The aim is the pressure at which HfSn3Se8 (Pm-3m) has a mean nearest-neighbour distance of 2.775 Å, to within 0.004 Å. Calculations use PBEsol in VASP. Only the settings 0, 2, 4 and 8 GPa are available for calculation, and no values in between can be run.

At 0 GPa, the first calculation gives 2.797 Å.

It is known that pressure usually brings the atoms closer together. Because the current value is too high, the next run used 4 GPa and obtained 2.758 Å.

The last two runs, joined by a straight line, point to about 2.3 GPa. At 2 GPa, the nearest available setting, the result is 2.776 Å.

Since the result is within the tolerance, the search ends.